We look among 12 films that contain antimony for one whose electron affinity equals 4.226 eV to within 0.020 eV. Each candidate in turn receives an LDA calculation in GPAW. A relaxation with PBEsol precedes these calculations and fixes the crystal structures.

Previous calculations provide the band gap of all candidates, and the following table summarizes them.

```json
[
  {"candidate": "In3SbP2(11-20)", "crystal structure": "P3m1", "film": "4.3 Å", "band gap (eV)": 1.551},
  {"candidate": "LiSbBr2F2(100)", "crystal structure": "Pmn2_1", "film": "7.8 Å", "band gap (eV)": 3.048},
  {"candidate": "GaInSbP(11-20)", "crystal structure": "R3m", "film": "6.4 Å", "band gap (eV)": 0.230},
  {"candidate": "Ga2In2Sb3P(11-20)", "crystal structure": "–", "film": "9 Å, P at the surface", "band gap (eV)": 1.047},
  {"candidate": "Ga2SbAs(11-20)", "crystal structure": "–", "film": "8 Å, As at the surface", "band gap (eV)": 0.716},
  {"candidate": "Be5Sn5Sb4P6(110)", "crystal structure": "–", "film": "10 Å, Sb at the surface", "band gap (eV)": 0.453},
  {"candidate": "Al2SbAs(11-20)", "crystal structure": "P3m1", "film": "8.4 Å", "band gap (eV)": 1.268},
  {"candidate": "AlGaSbAs(11-20)", "crystal structure": "–", "film": "8 Å, Sb at the surface", "band gap (eV)": 0.439},
  {"candidate": "Sb4Te3Se3(010)", "crystal structure": "C2/m", "film": "8.3 Å", "band gap (eV)": 0.818},
  {"candidate": "InBSb2(11-20)", "crystal structure": "P3m1", "film": "4.0 Å", "band gap (eV)": 0.658},
  {"candidate": "Al2BSbAs2(100)", "crystal structure": "Imm2", "film": "3.9 Å", "band gap (eV)": 1.598},
  {"candidate": "In3Sb2As(100)", "crystal structure": "I-4m2", "film": "4.5 Å", "band gap (eV)": 0.795}
]
```

The choice of the next candidate follows a trend seen in earlier results for films that contain antimony: a larger band gap mostly comes with a smaller electron affinity.

The search starts with AlGaSbAs(11-20). Its electron affinity is 4.332 eV.

We are above the target and move to Ga2SbAs(11-20), whose band gap of 0.716 eV is larger. This gives 4.221 eV.

The result meets the target of 4.226 eV, so this crystal is the one sought.